Which of 10 aluminium-doped crystals has a maximum gap near the Fermi level of 0.312 eV, within 0.030 eV? The maximum gap near the Fermi level is calculated for one candidate at a time with rev-vdW-DF2 in VASP. For each candidate, the distance to the site's neighbours is already known from previous calculations and is listed below.

| candidate | crystal structure | defect | mean distance to neighbours (Å) |
|---|---|---|---|
| Ge2SeS | Pmn2_1 | Al-doped, cell of 32 atoms | 2.3003 |
| GeSb2S4 | R3m | Al-doped, cell of 28 atoms | 2.2345 |
| GeSiC2 | P-6m2 | Al-doped, cell of 36 atoms | 1.9046 |
| Ge2As2Te5 | P-3m1 | Al-doped, cell of 36 atoms | 2.8882 |
| ZrSnSe3S | P3m1 | Al-doped, cell of 24 atoms | 2.5976 |
| Sn2SeS3 | P3m1 | Al-doped, cell of 24 atoms | 2.4846 |
| MgSnO3 | R3m | Al-doped, +2% biaxial strain in the (0001) plane, cell of 35 atoms | 2.0444 |
| ZnCdH4O4 | P2/m | Al-doped, cell of 40 atoms | 1.9438 |
| HfSnS4 | P-3m1 | Al-doped, cell of 24 atoms | 2.4646 |
| WMoS4 | P-6m2 | Al-doped, +1.6% biaxial strain in the (0001) plane, cell of 24 atoms | 2.4140 |

Earlier results for aluminium-doped crystals show that those with a larger distance to the site's neighbours mostly have a smaller maximum gap near the Fermi level. The next candidate is chosen with this in mind. For the first candidate, Al-doped ZnCdH4O4, the calculation gives 1.920 eV. The last result exceeds the target, so Al-doped Ge2As2Te5 is calculated next, with a larger distance to the site's neighbours of 2.8882 Å. It gives 0.302 eV. This value matches 0.312 eV within the tolerance, so this crystal is the one that was looked for.